The task is to find the biaxial strain in the (001) plane at which ZrHfO4 (I-4m2) has a mean nearest-neighbour distance of 2.09 Å. A deviation of 0.01 Å is allowed. Each run is a calculation with PET-MAD-S 1.6, done in UPET. Only the following settings can be computed: -1.5, 0, +1.5 and +3 %.

Start with 0 %. The calculation returns 2.07 Å. We have a value that is too low. It is known that stretching a crystal usually moves its atoms apart. This points to +3 % as the next setting. That run gives 2.11 Å.

By a linear estimate, the target is reached at about +1.5 %. We take +1.5 %, the nearest setting. The run gives 2.09 Å. This is within the tolerance, so the search ends.